The aim is to find, among 10 crystals that contain silicon, one with an effective electron mass of 0.49 mₑ within 0.01 mₑ. Candidates are calculated one by one using MS2 in GPAW. The band gap of each candidate is known from earlier calculations and is listed below.

| candidate | structure | band gap (eV) |
|---|---|---|
| SiO2 | P4_12_12 | 6.039 |
| K2SiF6 | Fm-3m | 8.089 |
| CdSiAs2 | I-42d | 1.190 |
| MgSiAs2 | I-42d | 1.553 |
| Ag2SiF6 | Fm-3m | 2.449 |
| SiGe | wurtzite | 0.827 |
| Rb2SiF6 | Fm-3m | 7.833 |
| SiSn | zinc blende | 0.917 |
| Cs2SiF6 | Fm-3m | 7.745 |
| SrGaSiH | P3m1 | 0.752 |

Among crystals that contain silicon, a larger band gap has mostly gone with a larger effective electron mass in earlier results. The search uses this to decide which candidate to try.

1. We begin with Cs2SiF6, which gives 0.52 mₑ.
2. Since the value is too high, Ag2SiF6 is tried next because of its smaller band gap of 2.449 eV. Its result is 0.49 mₑ.

That matches the target within the tolerance, and the search stops.